The density of GaInO3 (R32) as a function of biaxial strain in the (0001) plane

My aim in this section is to find the biaxial strain in the (0001) plane at which GaInO3 (R32) attains a density of 6.75 g/cm³, to within 0.02 g/cm³. The calculations were done with PET-OMat-S, using UPET. The available data are limited to the settings -2.4, -1.2, 0, +1.2 and +2.4 %.

The run at +2.4 %, with which I began, gives 6.46 g/cm³. It is known that stretching a crystal usually lowers its density. With the current value too low, this points me towards 0 %, where the result is 6.63 g/cm³. From the last two runs, a linear estimate puts the target at roughly −1.7 %. At −1.2 %, the nearest available setting, the result is 6.72 g/cm³. I continued in the same direction, to −2.4 %, since the previous step had not gone far enough. The result there is 6.81 g/cm³. The search ends without a setting that satisfies the tolerance. I find the target of 6.75 g/cm³ enclosed by the results of the neighbouring settings −2.4 % and −1.2 %, yet both miss it by too much. The closest result is 6.72 g/cm³, for −1.2 %. Interpolating linearly between the two, I estimate that the target would be reached at about −1.6 %.